This record asks which of 14 crystals that contain tellurium has a formation energy of −0.384 eV/atom, to within 0.030 eV/atom. The formation energy is calculated for one candidate at a time with PBE+D3(BJ) in GPAW.

Each candidate's mean atomic mass, known in advance, is as follows.

| candidate | mean atomic mass (u) |
|---|---|
| Zr2TeSe2S (Cm) | 83.3 |
| PtMoTe2S2 (P3m1) | 101.7 |
| ReMo3TeS7 (Cm) | 68.8 |
| Al2TeSe (R3m) | 65.1 |
| Sb6Te8S (C2/m) | 118.9 |
| WTeS (P6_3mc) | 114.5 |
| Pt3TeSe5 (Cm) | 123.1 |
| Mo2Sn2TeSe7 (Pm) | 92.5 |
| TiTeSe (P-6m2) | 84.8 |
| AlInTeSe (Pm) | 87.1 |
| Ga6TeSe3S2 (Cm) | 70.6 |
| GaTlTe2 (P-6m2) | 132.3 |
| NbPtTe2Se2 (P2/m) | 116.9 |
| NiTe2 (Pa-3) | 104.6 |

Among crystals that contain tellurium, a higher mean atomic mass has mostly gone with a higher formation energy in earlier results. The search used this as a guide.

1. Starting with Zr2TeSe2S, the calculated formation energy is −1.311 eV/atom.
2. To bring the value up, a candidate with a higher mean atomic mass is needed. GaTlTe2, whose mean atomic mass is 132.3 u, gives −0.148 eV/atom.
3. Taking the last two results as points on a straight line places the target at a mean atomic mass near 122.4 u. With 123.1 u, Pt3TeSe5 is the nearest remaining candidate. It gives −0.369 eV/atom.

The search ends with this crystal, whose result is within the tolerance.